The question addressed was at what biaxial strain in the (0001) plane the strain normal to the plane of GeTe (R3m) would be 2.55 %, with a tolerance of 0.20 %. It was answered by a series of r2SCAN calculations in GPAW 26.7.0. The calculations were restricted to -2, -1, +1 and +2 %, and no other settings were available.

At +1 %, the initial calculation yielded -1.03 %.

The current value was too low, and because a crystal that is stretched in a plane usually gets thinner across it, the search turned to the side this implied. At -2 % the result was 2.52 %. This met the target of 2.55 % within the tolerance, and no further runs were made.